**Films that contain gallium: which one has the wanted band gap**

Among 9 films that contain gallium, one with a band gap of 0.389 eV is sought, within 0.040 eV. The candidates are calculated one by one with PBEsol in GPAW.

The following values of the mean nearest-neighbour distance were calculated earlier. There is one per candidate.

| candidate | crystal structure | film | mean nearest-neighbour distance (Å) |
|---|---|---|---|
| Al4Ga5Sn(10-10) | – | 8 Å, Sn at the surface | 2.76 |
| AlGa2As3(11-20) | P3m1 | 8.0 Å | 2.45 |
| Ca2GaSb(010) | Amm2 | 4.6 Å | 2.86 |
| YGa3(0001) | P6_3/mmc | 4.5 Å | 2.70 |
| Ga2Te3(11-20) | R-3m | 4.1 Å | 2.62 |
| GaSb(110) | zinc blende | 13.0 Å | 2.64 |
| Ga3SbAs2(100) | Imm2 | 8.3 Å | 2.48 |
| Ga2Se3(0001) | P6_122 | 16.0 Å | 2.40 |
| LiGaS2(11-20) | P3m1 | 11.4 Å | 2.26 |

Candidates are chosen with one trend in mind. In earlier results for films that contain gallium, those with a larger mean nearest-neighbour distance mostly show a smaller band gap. Candidate one is LiGaS2(11-20). Its calculated band gap is 1.585 eV. The value is too high. The next crystal, GaSb(110), has a larger mean nearest-neighbour distance of 2.64 Å. The result is 0.404 eV. The result is within the tolerance of the target. This crystal is the answer, found after two runs.